**Screening crystals of space group R-3m that contain chlorine by density**

This search goes through 12 crystals of space group R-3m that contain chlorine for a density of 5.135 g/cm³, within 0.200 g/cm³. PET-OMat-S calculations in UPET 0.3.1 treat one candidate at a time.

Each candidate's mean atomic mass, known beforehand, is given below.

```
candidate  mean atomic mass (u)
Bi2SbCl                     144
Cd2SbCl                      96
Ag2BrCl                      83
K3NaCuCl6                    38
K3NaCrCl6                    37
Cd2BiCl                     117
Cd2PCl                       73
ScTaP2Cl2                    60
Na2Ti3Cl8                    36
Cd2AsCl                      84
Ca2PCl                       37
KLaCl4                       53
```

Among crystals of space group R-3m that contain chlorine, a higher mean atomic mass has mostly gone with a higher density in earlier results. The choice follows this trend.

Bi2SbCl comes first. Its density is 8.092 g/cm³. The result exceeds the target, so a crystal with a lower mean atomic mass follows. Cd2SbCl, with 96 u, gives 5.664 g/cm³. A linear estimate from the last two results gives a mean atomic mass of about 86 u. The closest remaining candidate is Cd2AsCl, with 84 u. It gives 5.640 g/cm³. Above the target. Cd2PCl has a lower mean atomic mass, 73 u, and gives 5.208 g/cm³. The result lies within the tolerance, so this is the crystal being sought.